At which pressure does the basal-plane Drude plasma energy of Mg (hcp) reach 7.563 eV, within 0.002 eV? This is answered with PBE calculations in SIESTA 5.4.2. Runs are available only at 0, 0.5, 1 and 1.5 GPa.

The first run, at 0 GPa, gives 7.596 eV. Run one sat at the edge of the available settings and came out too high. With one side left to search, 0.5 GPa is next. Result: 7.564 eV. This meets the target of 7.563 eV within tolerance, so no further runs are needed.